## Selection of crystals of four elements by volume per atom

The aim is to identify, among 9 crystals of four elements, a crystal whose volume per atom is 25.024 Å³ within 0.300 Å³. Calculations with PBE+D4 in CP2K are performed on one candidate at a time. Each candidate's mean atomic mass has been determined previously and is shown below.

```
candidate     structure  mean atomic mass (u)
Al3Ga3AsN5           Cm                  36.3
Al4SbAsP2           R3m                  45.8
Ga7SbAs7P            Cm                  72.8
Zn8Te4SeS3        I-4m2                  75.5
Ga5In2Sb5As2         Cm                  95.5
AlGa3InSb5         Imm2                  96.0
Ga5In2Sb5N2          Cm                  86.8
Ga5In2Sb5P2          Cm                  89.2
BiSb3Se2S4           Cm                  86.0
```

The choice of candidates rests on earlier findings for crystals of four elements, according to which their mean atomic masses and volumes per atom mostly increase together.

For Ga5In2Sb5As2, the first candidate, the volume per atom is found to be 28.743 Å³. Since the value exceeds the target, the search turns to a crystal with a lower mean atomic mass, namely BiSb3Se2S4 (86.0 u). The result is 25.046 Å³. The result matches the target of 25.024 Å³, so this crystal is the one sought, found after two runs.